**Searching crystals that contain scandium for a chosen Debye temperature**

Which of 12 crystals that contain scandium has a Debye temperature of 592.31 K, within 20.00 K? The Debye temperature is calculated with PET-OMAD-S in UPET, one candidate at a time. Before any calculation, the mean atomic mass of every candidate is at hand:

| candidate | mean atomic mass (u) |
|---|---|
| Sc3Ga2InN6 (C2/c) | 39 |
| LiScTe4 (P2_1/c) | 94 |
| Sc2ZnGa (P4/mmm) | 56 |
| Sc4AlN5 (I4/m) | 28 |
| ScAlInN3 (Cm) | 38 |
| Y2Sc2GaN5 (C2/m) | 41 |
| LaSc2S4I (P4/mmm) | 60 |
| Y3ScPt4Sb4 (P-43m) | 132 |
| ScInN2 (P4/nmm) | 47 |
| ScSe (NiAs type) | 62 |
| YScIn2N4 (C2/m) | 52 |
| ScAlP2 (R-3m) | 33 |

The choice of candidates draws on a trend seen in crystals that contain scandium. There, a higher mean atomic mass mostly goes with a lower Debye temperature.

Starting with Sc2ZnGa, we get 372.75 K. The result is too low. The next pick is Sc4AlN5, with a lower mean atomic mass of 28 u. It returns 903.41 K. This is above the target. A candidate with a higher mean atomic mass should help, and YScIn2N4 has one, at 52 u. Its result is 515.40 K. A linear estimate from the last two results points to a mean atomic mass near 47 u. The closest remaining candidate is ScInN2, with 47 u. Its result is 599.26 K. The result for ScInN2 is 599.26 K, which meets the target of 592.31 K. The search needed four runs.